Tuning the lattice parameter a of Cu3AsS4 (P-43m) by share of S replaced by Se

We want to find the share of S replaced by Se at which Cu3AsS4 (P-43m) has a lattice parameter a of 5.50 Å, to within 0.01 Å. The calculations are done with LDA in CP2K. The runs can only be carried out at the following settings: 0, 25, 50, 75 and 100 %.

Run 1 is made at 25 %. Result: 5.27 Å.

Too low. To learn the direction, we make a second run at 0 %, which yields 5.19 Å.

A straight line through the two latest points gives about 97 %. We run the nearest available setting, 100 %, and get 5.49 Å.

This lies within the tolerance around the target of 5.50 Å, so the search ends after three runs.